Matching a required volume per atom within crystals that contain arsenic

The task in this entry is to find, among 13 crystals that contain arsenic, one whose volume per atom is 14.60 Å³ within 0.60 Å³. Each candidate is calculated separately with PET-OMat-S in UPET 0.3.1. Known beforehand is the mean atomic mass of each candidate. It is listed here.

| candidate | structure | mean atomic mass (u) |
|---|---|---|
| AlB3As2P2 | Cm | 33.9 |
| Zn3Pt3As2 | Pmm2 | 116.4 |
| AlIn5SbAs4P | Pm | 87.8 |
| Nb4AsP3 | Pmm2 | 67.4 |
| AlGa5Sb5As | Pmm2 | 88.3 |
| LaNi2As2 | I4/mmm | 81.2 |
| Mn3NiAs | P4/mmm | 59.7 |
| LuAsO4 | I4_1/amd | 52.3 |
| NiAs2 | Pnnm | 69.5 |
| AlGeAsSe | P4/mmm | 63.4 |
| Cu2AuAsS4 | P-42m | 65.9 |
| B3SbAs2 | Imm2 | 50.7 |
| AlGa3InAs5 | R3m | 72.6 |

The choice is guided by a trend seen earlier for crystals that contain arsenic. Where the mean atomic mass is higher, the volume per atom is mostly larger as well.

Cu2AuAsS4 comes first and gives 20.05 Å³.

To bring the value down I take B3SbAs2, whose mean atomic mass of 50.7 u is lower. It yields 15.37 Å³.

Too high. I therefore pick AlB3As2P2, whose mean atomic mass is lower at 33.9 u, and obtain 14.94 Å³.

This crystal fits 14.60 Å³, and it ends the search after three runs.